Finding the biaxial strain in the (001) plane that gives Mg4ZnO5 (I4/mmm) the maximum zone-centre phonon frequency without LO shift we want

Which biaxial strain in the (001) plane gives Mg4ZnO5 (I4/mmm) a maximum zone-centre phonon frequency without LO shift of 645 cm⁻¹, to within 1 cm⁻¹? We find out by calculating with PBEsol in VASP. We can only run calculations at -1.2, 0, +1.2 and +2.4 %, so those are the settings we have to work with.

The first run, at 0 %, gives 629 cm⁻¹.
We need a higher value but can't tell the direction from one run, so we check +2.4 %. It gives 645 cm⁻¹.
The run at +2.4 % gives 645 cm⁻¹, and that meets the target.